We want to find the biaxial strain in the (0001) plane at which the minimum optical phonon frequency of Ga2O3 (R-3c) comes to 146 cm⁻¹, to within 1 cm⁻¹, using PBEsol calculations in VASP 6.6.1. We can run the calculation at -2, -1, 0, +1 and +2 %, but not at settings between these values.

The first run, at 0 %, gives 151 cm⁻¹.
Too high, and with one run we do not know in which direction to change the setting. The second run, at −2 %, gives 157 cm⁻¹.
A straight line through the last two runs reaches the target at about +1.7 %. The nearest setting available is +2 %, and it gives 146 cm⁻¹.
That result falls inside the tolerance, and the search ends after three runs.